The task is to find, among 11 films with (11-20) faces, a crystal with an ionisation energy of 4.93 eV, within 0.05 eV. We calculate the ionisation energy for one candidate after another, with PBE+D3(BJ) in GPAW. Before these calculations, the structures were relaxed with a different method, PBEsol.

The following table gives the band gap for each candidate, as obtained in earlier calculations.

```
candidate         crystal structure             film  band gap (eV)
Ga3SbAsP(11-20)                P3m1            4.1 Å           1.57
Ge3Sn(11-20)                    R3m  8.3 Å, H-capped           0.84
GaAlAs2(11-20)                  R3m            6.0 Å           0.23
GaSb(11-20)                wurtzite            6.5 Å           0.52
Al3GaO6(11-20)                  R-3            9.7 Å           3.10
MgZnHgTe3(11-20)               P3m1            9.0 Å           1.53
AgInTe2(11-20)                  R3m            9.2 Å           0.67
BaPbH6(11-20)                  R-3m            3.6 Å           1.00
GaAlN2(11-20)                  P3m1            7.9 Å           2.22
ZnCdSe2(11-20)                  R3m           10.3 Å           1.51
MgZn2Te3(11-20)                P3m1            8.7 Å           2.07
```

The choice is guided by what earlier results show for films with (11-20) faces. Within this group, a larger band gap mostly comes with a higher ionisation energy.

We start the search with Al3GaO6(11-20) and obtain 7.39 eV.

That lies above the target, so we look for a smaller band gap. The choice is GaSb(11-20), whose band gap is 0.52 eV, and the result is 4.76 eV.

From a linear estimate based on the last two runs, the target should lie at a band gap near 0.69 eV. The closest candidate left is AgInTe2(11-20), with 0.67 eV. Its result is 4.93 eV.

This is close enough to the target, so we have found the crystal in question.